For InAs (zinc blende), the share of In replaced by Ga is sought at which the bulk modulus equals 57.6 GPa to within 0.5 GPa. The runs are done with PET-OMAD-S in UPET 0.3.1. Runs are available only at 0, 25, 50, 75 and 100 %.

The run at 75 % comes first and gives 59.2 GPa. Since the value is too high and its trend unknown, the next run goes to 25 % and gives 55.7 GPa. A straight line through the last two runs reaches the target at about 52 %. The nearest available setting, 50 %, gives 57.8 GPa. This is within the tolerance. The search ends after three runs.